A set minimum direct gap sought among crystals of space group C2/m

Calculations with PBE in GPAW were run on 16 crystals of space group C2/m, one at a time, to find one whose minimum direct gap reached 3.1 eV within 0.2 eV. Earlier calculations had given the formation energy for every candidate. These values are listed below.

| candidate | formation energy (eV/atom) |
|---|---|
| GePb5Se2S4 | -0.472 |
| LiTl2Bi3Se6 | -0.515 |
| TiO2 | -3.032 |
| KCu7O4 | -0.483 |
| Y6TaNbO14 | -3.390 |
| Pb6S5O | -0.573 |
| Sr2TaInN4 | -0.599 |
| Ag2SiPbS4 | -0.193 |
| Cs4TlF5 | -2.434 |
| ZnPtSe2 | -0.302 |
| Sr2MgB2O6 | -2.790 |
| MgV2O6 | -2.409 |
| Ge8Te3Se2S3 | -0.143 |
| YSc2In2N5 | -0.942 |
| AlIn2Cu3O6 | -1.366 |
| YAlO3 | -3.102 |

Guide for the choice: in earlier results for crystals of space group C2/m, those with a higher formation energy mostly had a smaller minimum direct gap.

First candidate: Sr2TaInN4. Its minimum direct gap came out as 1.1 eV.

Result too low. Moved to a lower formation energy with MgV2O6 (-2.409 eV/atom): 2.6 eV.

The last two results, joined by a straight line, placed the target near a formation energy of -3.012 eV/atom. The nearest candidate left, TiO2 at -3.032 eV/atom, was run next and gave 2.9 eV.

Its result lay within the tolerance, so this was the crystal looked for. The search ended after three runs.